### Tuning the in-plane stress of TaNbV2O10 (Pm) through the biaxial strain in the (100) plane

The task is to determine the biaxial strain in the (100) plane that brings the in-plane stress of TaNbV2O10 (Pm) to 5.43 GPa ± 0.50 GPa, by calculations with PBEsol in VASP. Calculations are available only at -2.4, -1.2, +1.2 and +2.4 %.

Run one is made at +1.2 % and gives 3.92 GPa. It is established that more stretching needs more tensile stress. With the value so far too low, the search continues at +2.4 %. The result is 6.56 GPa. The search ends without a match. Settings +1.2 % and +2.4 % are neighbours, and their results bracket the target of 5.43 GPa. Neither is within the tolerance. The nearest result is 6.56 GPa, from +2.4 %. Linear interpolation places the target at about +1.9 %.